# The biaxial strain in its plane at which AlN (single layer) reaches a target maximum zone-centre phonon frequency without LO shift

Which biaxial strain in its plane yields a maximum zone-centre phonon frequency without LO shift of 825 cm⁻¹ (within 6 cm⁻¹) for AlN (single layer)? We answer with PET-OMat-S calculations in UPET 0.3.1. Runs are possible at -1.6, -0.8, 0, +0.8 and +1.6 %, and at no other setting.

The first run, at -0.8 %, gives 888 cm⁻¹. The result lies above the target. To find the direction, we run at -1.6 %, which yields 921 cm⁻¹. Through the last two results, a straight line hits the target near +0.73 %. At +0.8 %, the nearest setting we can use, we get 828 cm⁻¹. That is close enough to the target 825 cm⁻¹, and the search ends. It takes three runs in total.